Screening crystals that contain aluminium for a target band gap

Among 11 crystals that contain aluminium, we look for a band gap of 0.9 eV, allowing 0.2 eV. Candidates are calculated one after another with SCAN in VASP. The crystal structures were relaxed beforehand with PBE. The candidates and their known mean atomic mass are as follows.

```
candidate           mean atomic mass (u)
Y6AlGaN8 (C2/m)                    46.39
AlBi3O6 (Cm)                       74.99
ScAlN2 (P3m1)                      24.99
NaAlO2 (Pna2_1)                    20.49
Al2GaBBi4 (P3m1)                  121.30
Ti3AlC2 (P6_3/mmc)                 32.43
AlGaIn2O6 (P-6m2)                  42.23
Al3As2P (C222_1)                   43.63
Al4Ni2AgRu (R-3m)                  54.28
Al2O3 (C2/m)                       20.39
BaZrAl2O6 (P4/mmm)                 37.85
```

Among crystals that contain aluminium, a higher mean atomic mass has mostly gone with a smaller band gap in earlier results. We use this to pick candidates.

1. Starting with BaZrAl2O6, we obtain a band gap of 2.1 eV.
2. To bring the value down, the search moves to a higher mean atomic mass and takes Al4Ni2AgRu (54.28 u), which gives 0.0 eV.
3. The last two results point, on a straight line, to a mean atomic mass of about 47.24 u. The nearest remaining crystal is Y6AlGaN8, with 46.39 u, giving 1.0 eV.

The search ends here, since this crystal is the one that matches 0.9 eV.